Calculations with PBE in VASP were used to find the thickness of a film with (001) faces at which TiO2 (I4_1/amd) has a minimum direct gap of 1.807 eV, within 0.009 eV. The calculations were done on structures that had previously been relaxed with PBEsol. The settings at which runs are possible are limited to 4.8, 7.2, 9.6 and 12 Å.

First, a run at 4.8 Å was made, giving 2.175 eV. Since the first run already used an extreme setting and its value came out too high, the search could only continue in one direction. The next run was made at 9.6 Å, which gave 1.824 eV. The last step went the right way but not far enough, so 12 Å, further on, was run next. It gave 1.802 eV. This agrees with the target of 1.807 eV within the tolerance. In total, three runs were made.